Among 14 indium-doped crystals that contain oxygen, one with a change in volume per atom of 2.80 % is sought, within 0.20 %. The change in volume per atom comes from SevenNet-l3i5 runs in SevenNet 0.13.0, one candidate after the other. Known values of the distance to the site's neighbours, from earlier calculations:

| candidate | crystal structure | defect | mean distance to neighbours (Å) |
|---|---|---|---|
| SrSiO3 | C2/c | In-doped, cell of 30 atoms | 2.04 |
| ZrTiO4 | I-4m2 | In-doped, cell of 30 atoms | 2.17 |
| Li2Cr3TeO8 | R-3m | In-doped, cell of 28 atoms | 2.19 |
| Sc2Ge2O7 | C2/m | In-doped, cell of 33 atoms | 2.05 |
| GeSn3O8 | P2/m | In-doped, cell of 24 atoms | 2.15 |
| TiSnO4 | I-4m2 | In-doped, cell of 30 atoms | 2.16 |
| SiGe3O8 | P2 | In-doped, cell of 24 atoms | 2.12 |
| HfPbO3 | Pbam | In-doped, cell of 40 atoms | 2.46 |
| HfTiPb2O6 | P4mm | In-doped, cell of 30 atoms | 2.69 |
| MgZn3O4 | P-4m2 | In-doped, cell of 32 atoms | 2.10 |
| SiGeSn2O8 | Cmmm | In-doped, cell of 48 atoms | 2.14 |
| PbO2 | Pa-3 | In-doped, cell of 24 atoms | 2.23 |
| ScAlO3 | R32 | In-doped, cell of 40 atoms | 2.19 |
| SrZrO3 | cubic perovskite | In-doped, cell of 40 atoms | 2.14 |

For indium-doped crystals that contain oxygen, earlier results link a larger distance to the site's neighbours to a smaller change in volume per atom in most cases, which helps pick the next candidate. For In-doped HfPbO3, the first candidate, the change in volume per atom comes out as -0.47 %. The result falls short of the target, so a crystal with a smaller distance to the site's neighbours follows. In-doped SrZrO3, with 2.14 Å, gives 0.43 %. Since the value is too low, In-doped SrSiO3 is tried next for its smaller distance to the site's neighbours of 2.04 Å. It gives 4.09 %. A linear estimate from the last two results gives a distance to the site's neighbours of about 2.08 Å. The closest remaining candidate is In-doped MgZn3O4, with 2.10 Å. It gives 2.29 %. A straight line through the last two results puts the target at a distance to the site's neighbours of about 2.08 Å. In-doped Sc2Ge2O7 comes nearest among those left, at 2.05 Å, and gives 2.73 %. A match. Search finished after five runs.